Selecting among films with (11-20) faces by electron affinity

Among 13 films with (11-20) faces, one with an electron affinity of 4.2 eV, within 0.1 eV, is sought. Calculations use PBEsol in CP2K, one candidate per run.

Earlier calculations give the band gap for each candidate:

```
candidate           crystal structure                    film  band gap (eV)
ZnCdO2(11-20)                    P3m1                   5.1 Å            1.1
MgO2(11-20)                      R-3m                   4.8 Å            1.7
SiGeSn2(11-20)                    R3m         4.3 Å, H-capped            1.7
ScZnAlO4(11-20)                   R3m                   8.1 Å            2.5
RbSrCO3F(11-20)                     –   8 Å, O at the surface            3.6
CsRb3CuIrC4(11-20)               P3m1                   5.5 Å            0.6
HgCdTe2(11-20)                   P3m1                   6.9 Å            1.5
GaInCu2O4(11-20)                P-3m1                   4.7 Å            0.2
Cd2Pb3Te2S3(11-20)                R3m                   6.3 Å            0.3
CdO(11-20)                   wurtzite                   3.6 Å            1.1
AlAs(11-20)                  wurtzite                   8.1 Å            1.6
In2B2SbP3(11-20)                    –  7 Å, Sb at the surface            0.5
ZnHg4Se5(11-20)                   R3m                   8.5 Å            0.8
```

Earlier results for films with (11-20) faces mostly pair a larger band gap with a smaller electron affinity. The next candidate is chosen on that basis.

The first candidate is MgO2(11-20), with an electron affinity of 2.6 eV.

The value is too low. In2B2SbP3(11-20), whose band gap is smaller at 0.5 eV, gives 4.3 eV.

That meets the target within the tolerance. This crystal is the one sought, and the search ends here.